**Finding the share of Zn replaced by Al that gives ZnO (wurtzite) a target maximum gap near the Fermi level**

At what share of Zn replaced by Al does the maximum gap near the Fermi level of ZnO (wurtzite) come to 1.232 eV, within 0.004 eV? To find out, we ran r2SCAN+rVV10 calculations in the unnamed plane-wave code at several settings. Only the settings 0, 4.17, 6.25 and 12.5 % are available for runs, so the search is limited to these.

Starting from 0 %, the result is 1.192 eV. Since the extreme setting we began with gave a value that was too low, the search could only proceed in one direction. Running 4.17 % next gave 1.232 eV. This lies within the tolerance of the target, so the search ends here, after two runs.